This search looked among 12 crystals of space group P-6m2 for one with a maximum zone-centre phonon frequency without LO shift of 473.23 cm⁻¹, within 20.00 cm⁻¹. Candidates were calculated one after another using LDA in GPAW 26.7.0. Before the search, the volume per atom of each candidate was already known from earlier calculations:

```
candidate  volume per atom (Å³)
CsBa2PI2                 40.719
GaBS2                    16.514
Al2SeS                   22.292
Rb3ICl2                  36.033
WMoSe4                   19.389
GaInS2                   22.741
MoTeSe                   21.448
TaMoC2                   10.484
Al2NiCu                  12.358
WMoTe4                   23.814
WMoS4                    16.988
Ga2TeSe                  26.151
```

For crystals of space group P-6m2, earlier results indicated that the maximum zone-centre phonon frequency without LO shift is mostly lower where the volume per atom is larger. This was used to pick candidates.

The search started from WMoSe4, which gave 355.74 cm⁻¹. Being too low, this pointed to a crystal with a smaller volume per atom. The choice was GaBS2, with 16.514 Å³, and it gave 974.53 cm⁻¹. A straight line through the last two results put the target at a volume per atom of about 18.843 Å³. Of the crystals left, WMoS4 came nearest (16.988 Å³), and it gave 473.02 cm⁻¹. With this, the crystal matching 473.23 cm⁻¹ had been found, after three runs.